This search varies the shear strain ε_xz for Ru (hcp). The target is an energy above the undeformed crystal of 0.8 meV/atom, give or take 0.3 meV/atom. The calculations use PBE in the unnamed plane-wave code. We can run at +0.29, +0.57, +0.86, +1.14, +1.43, +1.71 and +2 %. No other settings are possible.

First run: at +0.86 %, the value is 2.3 meV/atom. The value so far is too high. We know that the energy rises as the crystal is deformed further. This points to +0.29 % as the next setting. It gives 0.3 meV/atom. The target lies between the results at +0.29 % and +0.86 %. The next run is at +0.57 %, between the two. It gives 1.0 meV/atom. The result lies within the tolerance. No further runs are needed.